Task: find the pressure that gives Hg2BiBr (R-3m) a Fermi velocity of 6.73 ×10⁵ m/s, within 0.05 ×10⁵ m/s. The answer comes from PBE calculations done in VASP. A run can be set up at 0, 2, 4 and 6 GPa, but not at any other setting.

Starting at 0 GPa, the calculation gives 5.72 ×10⁵ m/s.

The first run used a setting at one end of the range, and its result was too low. Only settings on one side of it remain. The next run uses 4 GPa and gives 6.42 ×10⁵ m/s.

A straight line through the last two points crosses the target at about 5.8 GPa. Of the available settings, 6 GPa is nearest. It gives 6.75 ×10⁵ m/s.

That meets the target within the tolerance, so the search finishes with three runs.